For Au2PbSbP (Amm2), which biaxial strain in the (001) plane brings the mean nearest-neighbour distance to 2.5671 Å, give or take 0.0010 Å? We find out by running SevenNet-l3i5 in SevenNet 0.13.0. In this set of calculations, runs are possible at 0, +1.5, +3 and +4.5 % and nowhere in between.

The first run, at 0 %, gives 2.5385 Å. We are too low at the moment. Recall that stretching a crystal usually moves its atoms apart. Following that, we try +3 % next, which gives 2.5530 Å. Closer, but short of the target, so the next run is at +4.5 %, a bit further. Result: 2.5670 Å. That meets the target, so we stop after three runs.